At what pressure does H4CSN2 (Pnma) attain a volume per atom of 8.502 Å³, to within 0.090 Å³? Calculations with r2SCAN+D3(BJ) in the unnamed code are used to answer this. Within this study, a crystal can be evaluated at 0, 1.5, 3 and 4.5 GPa only.

At 0 GPa, the initial calculation yields 10.449 Å³. The result up to this point is too high. Given that pressure lowers the volume per atom, the setting 1.5 GPa is examined next. It gives 9.519 Å³. A linear estimate from the two latest runs gives approximately 3.1 GPa. The nearest available setting is 3 GPa, where the result is 8.963 Å³. The last two results, joined by a straight line, point to about 4.2 GPa. Calculation at the nearest available setting, 4.5 GPa, returns 8.562 Å³. This value satisfies the tolerance, and the search therefore ends.